Target: a minimum direct gap of 3.507 eV for HfO2 (rutile), within 0.030 eV. Setting varied: thickness of a film with (001) faces. Method: PBE in VASP 6.6.1. Only the settings 4.9, 8.1, 11.3 and 14.6 Å can be used here, so any value in between has to be judged from these runs.

The first run, at 4.9 Å, gives 2.527 eV.
We began at the edge of the range of settings, and the value fell short. The search can only continue on the remaining side, and the next candidate is 8.1 Å, giving 3.229 eV.
Since the last step moved toward the target without reaching it, we go further, to 11.3 Å, and obtain 3.513 eV.
That meets the target within the tolerance, which ends the search after three runs.

The runs described above are listed here in the order in which they were carried out.

```json
[
  {"thickness (Å)": 4.9, "minimum direct gap (eV)": 2.527},
  {"thickness (Å)": 8.1, "minimum direct gap (eV)": 3.229},
  {"thickness (Å)": 11.3, "minimum direct gap (eV)": 3.513}
]
```